Among 9 films that contain tantalum, we seek one with a density of states near the Fermi level of 0.80 states/eV per atom within 0.02 states/eV per atom. The density of states near the Fermi level is calculated for one candidate at a time with r2SCAN in the unnamed plane-wave code. The mean nearest-neighbour distance of each candidate, known from earlier calculations, is listed below.

| candidate | crystal structure | film | mean nearest-neighbour distance (Å) |
|---|---|---|---|
| TaSi2(11-20) | P6_222 | 4.0 Å | 2.5176 |
| TaGe2(0001) | P6_222 | 13.5 Å | 2.5957 |
| TaW6(010) | Fmmm | 6.7 Å | 2.7047 |
| Ta8W(100) | I4/mmm | 14.7 Å | 2.7685 |
| Ta2WCN2(010) | Amm2 | 13.2 Å | 2.1684 |
| Ta5RuW4(110) | – | 9 Å, Ru at the surface | 2.7080 |
| Ta2N(10-11) | P-31m | 13.4 Å | 2.1069 |
| HfTa3NbC5(100) | – | 9 Å, Hf at the surface | 2.1327 |
| TaWC(11-20) | P3m1 | 4.6 Å | 2.0808 |

The choice of the next candidate is informed by earlier results for films that contain tantalum, in which the density of states near the Fermi level tends to be higher where the mean nearest-neighbour distance is larger.

The initial candidate, TaGe2(0001), returns a density of states near the Fermi level of 0.56 states/eV per atom.

The result being too low, the search proceeds to Ta8W(100), whose mean nearest-neighbour distance of 2.7685 Å is larger. It returns 0.80 states/eV per atom.

Accordingly, this is the crystal in question, and the search ends here.